Finding the strain along [0001] under uniaxial stress that gives GaP (wurtzite) a chosen band gap

This section searches for the strain along [0001] under uniaxial stress that gives GaP (wurtzite) a band gap of 1.139 eV, within 0.010 eV, using LDA in Elk 10.4.9. Before these calculations, the structures had been relaxed with PBEsol. The workflow can run calculations only at -2.4, -1.6, -0.8 and 0 %.

The first run, at 0 %, gives 1.219 eV. The first run used the setting at one end of the available range, and its result was too high. That leaves only the settings on one side, so the workflow moves on to -1.6 %, which gives 1.065 eV.

A linear estimate based on the last two runs points to about -0.83 %. At -0.8 %, the closest setting available, we obtain 1.144 eV. That is close enough to 1.139 eV to fall within the tolerance, and the search stops after three runs.